Solution: tuning the maximum zone-centre phonon frequency without LO shift of Co3IrSi3Ge (R3) through the pressure

I want the pressure at which Co3IrSi3Ge (R3) has a maximum zone-centre phonon frequency without LO shift of 407.46 cm⁻¹, to within 0.50 cm⁻¹. To find it, I run SevenNet-l3i5 calculations in SevenNet. For the calculations, I am limited to 0, 1.5, 3, 4.5 and 6 GPa.

The first run, at 0 GPa, gives 401.28 cm⁻¹.

I began with the setting at the end of the range. The value there is too low, so the remaining candidates all lie on one side, and I continue with 3 GPa, which gives 403.78 cm⁻¹.

From the last two points, a straight line gives roughly 7.4 GPa. The closest setting I can use is 6 GPa, and it gives 411.42 cm⁻¹.

The straight line through the last two runs crosses the target at about 4.4 GPa. I therefore calculate at 4.5 GPa, the nearest setting, which yields 407.22 cm⁻¹.

With this I have met the target of 407.46 cm⁻¹ after four runs.